The aim here is to find the biaxial strain in the (001) plane at which NiPtS2 (Pmmm) has an in-plane stress of 1.92 GPa, give or take 0.40 GPa. Each run uses PBE in CP2K 2026.2. The available settings are limited to -3, -1.5, +1.5 and +3 %.

At -1.5 %, the first result is -2.27 GPa. +3 % comes next, because the value is too low and more stretching needs more tensile stress. This run gives 4.25 GPa. Drawing a straight line through the last two results puts the target near +1.4 %. We run the nearest available setting, +1.5 %, and get 2.18 GPa. Close enough to 1.92 GPa, so no further runs are needed.